Search for a target Debye temperature among crystals of three elements

The aim was to find which of 9 crystals of three elements has a Debye temperature of 380.2 K, within 8.0 K. Candidates were calculated one after another using PET-OMat-S in UPET 0.3.1.

The candidates and their known mean atomic mass are listed below.

| candidate | mean atomic mass (u) |
|---|---|
| Si7Sn3C2 (Cm) | 48.1 |
| TiCr2Mo (Heusler) | 62.0 |
| Mn4Co3Pt (P4/mmm) | 74.0 |
| AlCo2Pt (I4/mmm) | 85.0 |
| Cd2TeSe (R3m) | 107.8 |
| Hf2Ti2N3 (R3m) | 70.7 |
| ScNbSi2 (Pmn2_1) | 48.5 |
| LaCo2Si (R-3m) | 71.2 |
| B6Sb5P (P3m1) | 58.7 |

Earlier results for crystals of three elements show that those with a higher mean atomic mass mostly have a lower Debye temperature. This trend guides the choice of candidates.

The first candidate was Cd2TeSe, with a Debye temperature of 166.2 K.

Since the value was below the target, we chose a crystal with a lower mean atomic mass. The choice was LaCo2Si, at 71.2 u, which gave 279.7 K.

With the result below the target, we turned to B6Sb5P, whose mean atomic mass of 58.7 u is lower. It yielded 491.6 K.

A linear estimate from the last two results places the target near a mean atomic mass of 65.3 u. The closest remaining candidate is TiCr2Mo (62.0 u), which gave 376.3 K.

It is therefore the crystal that was looked for. The search required four runs.